At which biaxial strain in the (0001) plane does the mean nearest-neighbour distance of Sb2Te3 (R-3m) reach 3.022 Å, within 0.002 Å? Calculations with PBE+D3(BJ) in Quantum ESPRESSO are used to find out. Runs can be done only at -4.5, -3, -1.5 and 0 %, and at no other settings.

Run one is at 0 % and comes out at 3.034 Å.

-3 % comes next, because the value is too high and stretching a crystal usually moves its atoms apart. This run gives 3.010 Å.

Drawing a straight line through the last two results puts the target near -1.5 %. We run the nearest available setting, -1.5 %, and get 3.021 Å.

This result is within tolerance, and the search is done.